Using PBEsol in SIESTA, we look for the biaxial strain in the (001) plane that brings the volume per atom of In3As2P (Imm2) to 27.775 Å³, within 0.040 Å³. You may choose only among -1.6, -0.8, 0, +0.8 and +1.6 %, since no other settings can be run.

The search begins with a run at 0 %, which gives 27.569 Å³.

At this point the value is too low. It is known that stretching a crystal usually gives it more volume, so the search moves to +0.8 %. The result there is 27.755 Å³. With this result close enough to 27.775 Å³, the search ends after two runs.